The target is a minimum direct gap of 2.3 eV, within 0.1 eV, among 12 crystals that contain sulfur. The minimum direct gap is obtained for one candidate at a time from B3LYP calculations in VASP. The crystal structures used here had previously been relaxed with PBE. The table below lists the candidates together with their mean atomic masses, which are already known.

```
candidate   structure  mean atomic mass (u)
ZnHgS2           P3m1                 82.52
Ca2ZrHfS6          R3                 54.22
La4Se3S2O2       Amm2                 80.79
ZnPbS2           P3m1                 84.17
MgCdS2           P3m1                 50.21
Hg4SeS3          P3m1                122.19
Zn4PbS5         I-4m2                 62.90
Zn3TeSeS         P3m1                 72.46
Hf4SeS7           R3m                 84.78
MgZn4S5         I-4m2                 44.61
Cu2Ag2SO         Cmm2                 65.15
Zn4SnS5         I-4m2                 54.05
```

In earlier results for crystals that contain sulfur, the mean atomic mass and the minimum direct gap mostly move in opposite directions: a higher mean atomic mass goes with a smaller minimum direct gap. This is used to select candidates.

For Zn3TeSeS, the first candidate, the calculated minimum direct gap is 1.6 eV. Since the value is too low, a candidate with a lower mean atomic mass follows, namely Ca2ZrHfS6 with 54.22 u. The calculation gives 2.9 eV. A straight line through the last two results puts the target at a mean atomic mass of about 62.64 u. Of those left, Zn4PbS5 comes nearest (62.90 u), and it gives 2.9 eV. With the value too high, Cu2Ag2SO is chosen next for its higher mean atomic mass of 65.15 u. Its result is 2.3 eV. This crystal is therefore the one sought, and the search ends.